**Finding the biaxial strain in the (001) plane that gives Ti8Si5Ge3 (P2/m) a target volume per atom**

The aim is to find the biaxial strain in the (001) plane at which Ti8Si5Ge3 (P2/m) has a volume per atom of 15.035 Å³ (tolerance 0.040 Å³). Calculations were run with PBEsol in the unnamed plane-wave code. The available settings are limited to 0, +1.5, +3 and +4.5 %.

The first run, at 0 %, gives 14.718 Å³. It is known that stretching a crystal usually gives it more volume. As the value at this point was too low, +1.5 % was chosen next and returned 14.932 Å³. The direction was correct but the step too short. A run at +4.5 % returns 15.297 Å³. A straight line through the last two runs reaches the target at about +2.3 %. The nearest available setting is +3 %, which gives 15.127 Å³. The search closes with no setting found. +3 % gives the closest result, 15.127 Å³, and is one of the two neighbouring settings +1.5 % and +3 % whose results bracket 15.035 Å³. Joining those results with a straight line gives about +2.3 % for the target.